# Controlling the volume per atom of Mg4Te2SeS (P-42m) through the biaxial strain in the (001) plane

The question addressed here was at which biaxial strain in the (001) plane the volume per atom of Mg4Te2SeS (P-42m) would equal 27.433 Å³ to within 0.010 Å³. It was answered with LDA calculations in GPAW 26.7.0. The grid of settings comprised -1, -0.5, 0, +0.5 and +1 % only.

Starting at 0 %, we obtained 27.581 Å³. The run so far had given a value that was too high. The next setting, -0.5 %, was taken on the side indicated because stretching a crystal usually gives it more volume. It yielded 27.511 Å³. The straight line through the previous two runs crossed the target at about -1.06 %. At -1 %, the setting nearest to this, the value was 27.433 Å³. This was within the tolerance, and the search ended.